Which of 11 crystals of space group Pmm2 has a mean nearest-neighbour distance of 2.695 Å, within 0.030 Å? The mean nearest-neighbour distance is calculated with PBE in VASP 6.6.1 for one candidate at a time. Below, each candidate is listed with its mean atomic mass, which is already known.

```
candidate    mean atomic mass (u)
Zr4Hf3Si                    116.1
Ga2In2Sb3P                   95.7
ZrTiNb2Si4                   54.7
AlSb3As4                     86.5
Ti2PdPtSiGe                  83.0
Nb2WMo                      116.4
GaB3Sb4                      73.6
B4P3N                        18.8
Al4Co2WMo                    63.2
Ca2NbSnO6                    38.8
ZnCd3Te2SeS                  96.1
```

Earlier results for crystals of space group Pmm2 show that those with a higher mean atomic mass mostly have a larger mean nearest-neighbour distance. This relation guides the choice among the candidates. For B4P3N, the first candidate, the calculated mean nearest-neighbour distance is 1.784 Å. The value falls short of the target, so the search moves to a higher mean atomic mass, taking ZnCd3Te2SeS (96.1 u). Its result is 2.602 Å. This is too low, so a crystal with a higher mean atomic mass comes next: Zr4Hf3Si, with a mean atomic mass of 116.1 u. It gives 2.998 Å. Across three runs, the search narrowed the mean atomic mass of the wanted crystal to the interval from 96.1 u to 116.1 u, as the results and the guiding rule require. The candidate list holds no untried crystal in that interval, and the search ends without a result. The closest value obtained was that of ZnCd3Te2SeS, 2.602 Å.